Which of 15 films that contain potassium has a band gap of 0.806 eV, within 0.200 eV? We calculate the band gap for one candidate at a time, with PBEsol in the unnamed plane-wave code. Earlier calculations give the mean nearest-neighbour distance of each candidate. The table lists them.

```
candidate          crystal structure                     film  mean nearest-neighbour distance (Å)
KLaHf2O6(100)                  I-42m                   11.4 Å                               2.1198
Rb4K11Ba6Sb9(100)                  –   9 Å, Rb at the surface                               3.5032
KYF4(11-20)                     R-3m                    6.0 Å                               2.2188
RbKRhF6(10-10)                     –  10 Å, Rb at the surface                               2.1101
KHgAs(11-20)                P6_3/mmc                    6.8 Å                               2.7939
KNa2Cl3(010)                    Immm                   14.8 Å                               2.8375
KLaTiO4(100)                  P4/nmm                    7.6 Å                               2.0852
K2BiSbTe4(010)                  C2/m                   11.2 Å                               3.1031
KNa2AsO4(100)                  I-42m                    8.6 Å                               1.9599
KClO3(11-20)                     R3m                   11.4 Å                               1.7549
K2HfSb2S6(10-10)                 P-3                   11.7 Å                               2.5900
KAuS(100)                       Cmcm                   15.7 Å                               2.5895
KLaTi2O6(100)                  I-42m                    8.2 Å                               1.9928
K5Ba2Sb3(100)                 I4/mmm                    5.8 Å                               3.4314
KAgSiO3(001)                    C2/c                   10.0 Å                               1.8597
```

Earlier results for films that contain potassium show that those with a larger mean nearest-neighbour distance mostly have a smaller band gap. We use this to guide the choice. The first candidate is KAgSiO3(001). Its band gap comes out as 2.146 eV. Above the target. Next comes KYF4(11-20), with a larger mean nearest-neighbour distance of 2.2188 Å. It gives 6.381 eV. The result for KYF4(11-20) moves away from the target. This goes against the rule of thumb. So the mean nearest-neighbour distance is not all that counts. The search goes on. We need a lower value, so we move to a larger mean nearest-neighbour distance. K5Ba2Sb3(100) has 3.4314 Å and gives 0.688 eV. This is within the tolerance of the target, and the search stops after three runs.